**Finding a crystal with a given change in volume per atom among antimony-doped crystals**

Using PBEsol in VASP, we look for a crystal with a change in volume per atom of 2.111 %, within 0.300 %, among 16 antimony-doped crystals. The candidates are calculated one by one. The following table shows the distance to the site's neighbours for all candidates, known from earlier calculations.

<table>
<tr><th>candidate</th><th>crystal structure</th><th>defect</th><th>mean distance to neighbours (Å)</th></tr>
<tr><td>La2BiO2</td><td>I4/mmm</td><td>Sb-doped, cell of 25 atoms</td><td>3.8845</td></tr>
<tr><td>TiSi</td><td>Cmmm</td><td>Sb-doped, cell of 32 atoms</td><td>2.8450</td></tr>
<tr><td>GaInSe2</td><td>P4/mmm</td><td>Sb-doped, cell of 32 atoms</td><td>2.8658</td></tr>
<tr><td>CsMo3S3</td><td>P6_3/m</td><td>Sb-doped, cell of 28 atoms</td><td>2.8216</td></tr>
<tr><td>RuO2</td><td>P4_2/mnm</td><td>Sb-doped, cell of 24 atoms</td><td>2.0183</td></tr>
<tr><td>Au2Bi</td><td>cubic Laves</td><td>Sb-doped, cell of 24 atoms</td><td>3.3137</td></tr>
<tr><td>YRu2Si2</td><td>I4/mmm</td><td>Sb-doped, cell of 25 atoms</td><td>2.5463</td></tr>
<tr><td>Si2GeSnO8</td><td>Pm</td><td>Sb-doped, cell of 48 atoms</td><td>2.0396</td></tr>
<tr><td>SiGeSnN4</td><td>Pm</td><td>Sb-doped, cell of 28 atoms</td><td>2.0845</td></tr>
<tr><td>AlMoGe</td><td>P3_212</td><td>Sb-doped, cell of 27 atoms</td><td>2.7779</td></tr>
<tr><td>VWN2</td><td>Pmm2</td><td>Sb-doped, cell of 32 atoms</td><td>2.3007</td></tr>
<tr><td>W2MoN3</td><td>P-6m2</td><td>Sb-doped, cell of 24 atoms</td><td>2.5713</td></tr>
<tr><td>Zr3Sn</td><td>Pm-3n</td><td>Sb-doped, cell of 32 atoms</td><td>3.0971</td></tr>
<tr><td>In2TeC</td><td>R3m</td><td>Sb-doped, cell of 28 atoms</td><td>2.8182</td></tr>
<tr><td>AlP</td><td>wurtzite</td><td>Sb-doped, cell of 36 atoms</td><td>2.5840</td></tr>
<tr><td>SrSi2</td><td>P4_332</td><td>Sb-doped, cell of 24 atoms</td><td>2.6667</td></tr>
</table>

For antimony-doped crystals, a larger distance to the site's neighbours mostly goes with a smaller change in volume per atom, according to earlier results. This helps us decide which candidate to try. First we calculate Sb-doped Si2GeSnO8 and obtain 0.943 %. The result is below the target. We therefore pick a crystal with a smaller distance to the site's neighbours, Sb-doped RuO2 (2.0183 Å), and get 2.213 %. The result is within the tolerance, and this crystal is the one the search was after.